Selecting from scandium vacancies by defect formation energy

We seek, among 10 scandium vacancies, a crystal whose defect formation energy is 3.6 eV to within 0.2 eV. Each candidate is calculated in turn using SevenNet-l3i5 in SevenNet. Earlier calculations give the following values of outward shift of the neighbours for the candidates.

\begin{tabular}{lrrr}
\hline
candidate & crystal structure & defect & mean outward shift of neighbours (Å) \\
\hline
ScNiSb & half-Heusler & Sc vacancy, cell of 23 atoms & -0.01 \\
LaSc2S4I & P4/mmm & Sc vacancy, cell of 31 atoms & 0.18 \\
ScAu3 & P6\_3/mmc & Sc vacancy, cell of 23 atoms & -0.01 \\
ScTaO4 & Cmmm & Sc vacancy, cell of 23 atoms & 0.17 \\
MgSc7 & P-6m2 & Sc vacancy (site 2 of 3), cell of 23 atoms & -0.04 \\
Sc2AlInN4 & Cm & Sc vacancy (site 2 of 2), cell of 31 atoms & 0.15 \\
Sc3ZrN4 & Pm-3m & Sc vacancy, cell of 31 atoms & 0.11 \\
Sc6AlGaC2 & P4/mmm & Sc vacancy (site 1 of 3), cell of 29 atoms & 0.05 \\
YScInN3 & P3m1 & Sc vacancy, cell of 23 atoms & 0.14 \\
Sc3AlN4 & C2/m & Sc vacancy (site 2 of 2), cell of 31 atoms & 0.16 \\
\hline
\end{tabular}

The choice is guided by a trend seen in earlier results for scandium vacancies: a larger outward shift of the neighbours mostly comes with a higher defect formation energy.

A first calculation, for the Sc vacancy in MgSc7, yields a defect formation energy of 1.7 eV. The result is below target, so a larger outward shift of the neighbours is called for. The Sc vacancy in ScNiSb has -0.01 Å and comes out at 3.7 eV. The condition is satisfied, and the search is complete after two runs.